### Which of the crystals of space group Cmmm that contain carbon has the required density of states near the Fermi level

This search goes through 14 crystals of space group Cmmm that contain carbon one at a time, calculating the density of states near the Fermi level with PBE in VASP 6.6.1, until one reaches 0.533 states/eV per atom within 0.020 states/eV per atom.

The table gives the mean nearest-neighbour distance of each candidate, taken from earlier calculations.

| candidate | mean nearest-neighbour distance (Å) |
|---|---|
| V4CN3 | 2.038 |
| Hf3TiC4 | 2.272 |
| Hf4CN3 | 2.272 |
| Ta4CN3 | 2.189 |
| Hf4CN | 2.253 |
| ZrTa2WC4 | 2.227 |
| NbV3C4 | 2.101 |
| Ti4CN | 2.095 |
| HfTiC | 2.181 |
| Zr4CN3 | 2.305 |
| NbAl3C4 | 2.154 |
| Mn2AlC2 | 1.984 |
| Ta3NbC4 | 2.233 |
| TaNb3C4 | 2.236 |

Going by earlier results for crystals of space group Cmmm that contain carbon, candidates with a larger mean nearest-neighbour distance should mostly have a lower density of states near the Fermi level, so the choice is made on that basis.

We began with Hf4CN3, which gives 0.271 states/eV per atom.

The value is too low, so the next candidate, NbAl3C4, has a smaller mean nearest-neighbour distance (2.154 Å). It yields 0.523 states/eV per atom.

This crystal matches the target of 0.533 states/eV per atom, and the search stops.